Screening crystals of two elements for a target density

We look for a crystal among 12 crystals of two elements whose density is 4.1 g/cm³, to within 0.2 g/cm³. Each candidate is calculated in turn, using AM05 in Quantum ESPRESSO.

Each candidate's mean atomic mass is already known. The table below shows these values.

| candidate | structure | mean atomic mass (u) |
|---|---|---|
| Li3Si | Cu3Au type | 12.23 |
| AlP | wurtzite | 28.98 |
| ReO3 | ReO3 type | 58.55 |
| CsF | rock salt | 75.95 |
| Zr2C | CdI2 type | 64.82 |
| Si3P4 | I-43d | 29.74 |
| GeO2 | P3_221 | 34.88 |
| ZnTe | rock salt | 96.49 |
| AlNi | CsCl type | 42.84 |
| LiN3 | R-3m | 12.24 |
| GaN | zinc blende | 41.87 |
| Pt3N | P6_322 | 149.81 |

The choice of candidates follows a trend seen in earlier results for crystals of two elements. In these, a higher mean atomic mass usually comes with a higher density. The search begins with ReO3, which gives a density of 7.3 g/cm³. This is too high. A crystal with a lower mean atomic mass is next: Si3P4, with 29.74 u. It gives 2.7 g/cm³. A straight line through the last two results puts the target at a mean atomic mass of about 38.51 u. Of the crystals left, GaN comes nearest with 41.87 u, and it gives 6.1 g/cm³. The target is estimated at a mean atomic mass of about 34.73 u by a straight line through the last two points, and GeO2, with 34.88 u, is the closest remaining choice. It gives 4.1 g/cm³. The tolerance is met by this crystal. The search took four runs in total.